At which biaxial strain in the (100) plane does the density of Na4BrCl3 (I4/mmm) come to 2.46 g/cm³, within 0.01 g/cm³? Calculations with MACE-MPA-0+D3(BJ), run in MACE, are used to find out. The settings open to calculation are limited to -0.75, 0, +0.75 and +1.5 %.

Starting at 0 %, the result is 2.53 g/cm³. At this stage the result is too high. It is known that stretching a crystal usually lowers its density, so the search moved to +1.5 %, which gave 2.47 g/cm³. As this is within the tolerance around the target, the search ends.